Tuning the minimum direct gap of SnSe2 (CdI2 type) by strain along [11-20] under uniaxial stress

For SnSe2 (CdI2 type), the strain along [11-20] under uniaxial stress is sought that gives a minimum direct gap of 1.266 eV, with a tolerance of 0.009 eV. All runs use G0W0@PBE in ABINIT 10.8.3. The crystal structures had been relaxed beforehand with PBE+D3(BJ). No setting other than 0, +0.5, +1 and +1.5 % can be used in the runs.

An initial run at 0 % returns 1.325 eV.

The first run used an end setting of the range and its result was too high, so only settings on one side remain. The next is +0.5 %, which gives 1.265 eV.

This meets the target of 1.266 eV within the tolerance, and the search stops here.

Interpolated between neighbouring runs, exactly 1.266 eV falls at about +0.492 %.